Which share of As replaced by P gives AlGa4SbAs4 (Cm) a maximum zone-centre vibration frequency of 404.1 cm⁻¹ within 0.1 cm⁻¹? Runs with SevenNet-l3i5 in SevenNet answer this. Runs are possible only at 25, 50, 75 and 100 %.

First run at 50 % gives 391.5 cm⁻¹.

Too low, direction unknown from one run. Second run at 75 % gives 403.9 cm⁻¹.

Correct direction but too small a step. Run at 100 % gives 404.1 cm⁻¹.

The search is complete after three runs, as this result lies within tolerance.